## The mean nearest-neighbour distance of SrCaZrTiO6 (P4/n) as a function of strain along [110] under uniaxial stress

For SrCaZrTiO6 (P4/n), the strain along [110] under uniaxial stress is sought at which the mean nearest-neighbour distance equals 2.0973 Å within a tolerance of 0.0005 Å. The mean nearest-neighbour distance is calculated with PBE using VASP 6.6.1. Calculations are available only at -2.4, -1.2, 0, +1.2 and +2.4 %.

Initially, a run is made at 0 %. It returns 2.0955 Å.

Because stretching a crystal usually moves its atoms apart, a value that is too low points to +1.2 % as the next setting. This run gives 2.0976 Å.

This is within the tolerance of the target, and the search ends here.